Which of the crystals of space group Pnma has the wanted effective electron mass

This search looks among 9 crystals of space group Pnma for one with an effective electron mass of 0.6 mₑ, within 0.1 mₑ. Candidates are calculated one by one with PBE in VASP.

Earlier calculations give the band gap of each candidate. The table lists these values.

| candidate | band gap (eV) |
|---|---|
| Ga2SiO5 | 3.14 |
| ZrSO5 | 3.76 |
| KSn3P3 | 1.07 |
| CaCO3 | 4.71 |
| Sc2O3 | 1.98 |
| LaYO3 | 4.42 |
| VCdAgO4 | 1.86 |
| Zn2BrN | 1.96 |
| LaScO3 | 3.92 |

We choose candidates using a trend in earlier results for crystals of space group Pnma. In these, the effective electron mass is mostly larger when the band gap is larger.

1. We start with Sc2O3, which gives 0.9 mₑ.
2. Too high. A crystal with a smaller band gap is next. KSn3P3 has 1.07 eV and gives 0.3 mₑ.
3. The last two results, on a straight line, put the target near 1.52 eV in band gap. The nearest remaining candidate, VCdAgO4 (1.86 eV), gives 0.9 mₑ.

The screening stops here with no hit. By the guiding rule and the data so far, the band gap of the wanted crystal should lie between 1.07 eV and 1.86 eV. Among the untried candidates, none has a band gap in this window. The closest value came from KSn3P3: 0.3 mₑ.